# Finding the pressure at which NaF (rock salt) reaches a given linear thermal expansion coefficient at 300 K

The target is a linear thermal expansion coefficient at 300 K of 19.47 ×10⁻⁶/K for NaF (rock salt), within 0.60 ×10⁻⁶/K, and the setting to find is the pressure. The runs used PBEsol in Quantum ESPRESSO. The available settings for runs are 0, 1.5, 3, 4.5 and 6 GPa, and no others.

Run one, at 0 GPa: 32.21 ×10⁻⁶/K. With the first run at the limit of the range giving a value that was too high, every remaining setting lies on one side of it. Next in line was 1.5 GPa, which gave 27.60 ×10⁻⁶/K. Drawing a straight line through the last two results puts the target near 4.1 GPa. I ran the nearest setting, 4.5 GPa, and got 21.66 ×10⁻⁶/K. The last two runs give a linear estimate of about 5.6 GPa. The next run is at 6 GPa, the nearest setting, and gives 19.68 ×10⁻⁶/K. That is close enough to 19.47 ×10⁻⁶/K, so no further runs are needed.